Which of 11 crystals of three elements has a density of 7.7 g/cm³, within 0.3 g/cm³, is determined by calculating the density for one candidate at a time with r2SCAN in VASP.

The table below lists the known mean atomic mass of each candidate.

\begin{tabular}{lrr}
\hline
candidate & structure & mean atomic mass (u) \\
\hline
Zn6TeS5 & P31m & 56.68 \\
ZrHf4C5 & I4/mmm & 86.52 \\
TaNbP2 & Pm & 83.95 \\
SrMgS2 & P4/mmm & 44.01 \\
CuRh2O4 & spinel & 47.62 \\
YAlN2 & I4\_1/amd & 35.98 \\
HfTiN2 & R-3m & 63.59 \\
FeRh2O4 & spinel & 46.52 \\
Co5RuW2 & Amm2 & 95.43 \\
AuPd5Sn6 & P-3m1 & 120.11 \\
Hf7TiC5 & Cm & 104.41 \\
\hline
\end{tabular}

For crystals of three elements, earlier results indicate that the density is mostly higher where the mean atomic mass is higher. Candidates are chosen accordingly.

1. The density of FeRh2O4, taken first, comes out as 6.9 g/cm³.
2. A higher mean atomic mass is sought because the last value is too low. The candidate CuRh2O4 (47.62 u) is taken and gives 7.2 g/cm³.
3. As the last value lies below the target, Zn6TeS5, with a higher mean atomic mass of 56.68 u, follows. It yields 4.5 g/cm³.
4. Contrary to the rule of thumb, the value for Zn6TeS5 lies further from the target. The mean atomic mass is therefore not the only factor, and the search goes on. With the result too low, TaNbP2 is calculated next, as its mean atomic mass of 83.95 u is higher. The value obtained is 7.8 g/cm³.

The target of 7.7 g/cm³ is met, so this is the crystal that was looked for.